## Finding the strain along [001] under uniaxial stress that gives a target volume per atom for LiZnP (half-Heusler)

For LiZnP (half-Heusler), I searched for the strain along [001] under uniaxial stress that gives a volume per atom of 15.840 Å³ within 0.007 Å³, using PET-OMat-S in UPET 0.3.1. There are no runs outside -0.5, 0, +0.5 and +1 %, so intermediate settings cannot be checked.

At -0.5 % the result is 15.795 Å³. Current result: too low. Stretching a crystal usually gives it more volume, so the correction points one way, and +0.5 % is the next run. It gives 15.893 Å³. A straight line through the last two runs hits the target at about -0.04 %. The nearest available setting is 0 %, which gives 15.843 Å³. This meets the target within the tolerance. Total: three runs.

For reference, here are the runs in the sequence they were done.

| strain (%) | volume per atom (Å³) |
|---|---|
| -0.5 | 15.795 |
| 0.5 | 15.893 |
| 0 | 15.843 |